### Tuning the lattice parameter a of In2NiCu2Ag (P-6m2) by pressure

The aim was to find the pressure at which the lattice parameter a of In2NiCu2Ag (P-6m2) reached 4.5276 Å, within 0.0030 Å. This was done with SevenNet-0 calculations in SevenNet. Runs were possible at 0, 1.5, 3 and 4.5 GPa and at no intermediate or further settings.

At 0 GPa, the first run gave 4.5470 Å. At this stage the result was too high. It is known that pressure usually shortens the lattice parameters, so the search moved to 3 GPa. There the value was 4.5052 Å. A linear estimate from the last two runs put the target at about 1.4 GPa, so the next run was made at the nearest available setting, 1.5 GPa. It gave 4.5256 Å. That value was close enough to 4.5276 Å, and no further runs were made. In total the search took three runs.